Screening crystals that contain tellurium for a target density

Which of 11 crystals that contain tellurium has a density of 6.903 g/cm³, within 0.080 g/cm³? We calculate the density for one candidate at a time with WC in Quantum ESPRESSO. Known mean atomic mass of each candidate:

```
candidate  structure  mean atomic mass (u)
Cd2TeSe        P-4m2                   108
InTe       rock salt                   121
La3TeS2       I4/mmm                   101
KLiCdTe2       I-4m2                    83
ScAgTeS         Pmm2                    78
SnTe       CsCl type                   123
Cd2TeS         P-4m2                    96
HfTeF2        P4/mmm                    86
YTe        rock salt                   108
Hg3PbTe4       P-43m                   165
PbTe       rock salt                   167
```

The choice follows a trend seen in earlier results for crystals that contain tellurium. When the mean atomic mass is higher, the density is mostly higher too.

First we calculate KLiCdTe2. The density is 4.551 g/cm³. Below the target, so we move to a higher mean atomic mass. Hg3PbTe4 has 165 u and gives 7.249 g/cm³. This is too high. So a crystal with a lower mean atomic mass is next: SnTe, with 123 u. It gives 7.376 g/cm³. SnTe goes the wrong way. The mean atomic mass alone does not decide the result. We continue. As the value exceeds the target, a candidate with a lower mean atomic mass is chosen, namely Cd2TeSe (108 u), which yields 5.727 g/cm³. Linear estimate: a mean atomic mass of about 119 u. Nearest remaining candidate: InTe (121 u). Result: 6.861 g/cm³. This crystal meets the target of 6.903 g/cm³. The search ends here.